## Searching crystals that contain titanium for a wanted formation energy

Target: a formation energy of -2.57 eV/atom, within 0.09 eV/atom, among 12 crystals that contain titanium. Calculations are PBEsol in GPAW, one candidate per run.

I collected the mean nearest-neighbour distance of the candidates from earlier calculations:

| candidate | structure | mean nearest-neighbour distance (Å) |
|---|---|---|
| TiN | WC type | 2.132 |
| HfTiMo2Si8 | P2 | 2.533 |
| CaTiO3 | I4/mcm | 2.038 |
| TiTaC2 | Fd-3m | 2.182 |
| TiZn2 | cubic Laves | 2.626 |
| TiAl6Mo | Cmmm | 2.678 |
| Mg4TiSnO8 | P2/m | 2.009 |
| Hf2TiC2N | P-3m1 | 2.231 |
| TiAl2W3C2 | P-6m2 | 2.272 |
| HfTiNb2C4 | C2/m | 2.201 |
| TiTaNbC3 | Imm2 | 2.184 |
| TiWN | P4/nmm | 2.134 |

I go by a trend among crystals that contain titanium: a larger mean nearest-neighbour distance usually comes with a higher formation energy. First run: TiWN, with a formation energy of -0.39 eV/atom. The result is above the target, so I picked Mg4TiSnO8, with a smaller mean nearest-neighbour distance of 2.009 Å. Result: -2.60 eV/atom. That matches -2.57 eV/atom within tolerance, so I have my crystal.